Pressure required for a target bulk modulus of PbTiO3 (P4mm)

Target: a bulk modulus of 82.0 GPa for PbTiO3 (P4mm), within 6.0 GPa, set by pressure. Runs use PBEsol in Quantum ESPRESSO. The choice of setting is restricted to 0, 4, 8 and 12 GPa.

The first run, at 4 GPa, gives 144.5 GPa. This is too high, and one run does not show which way to go, so a second run follows at 0 GPa. It gives 84.9 GPa. This meets the target within the tolerance, and no further runs are needed.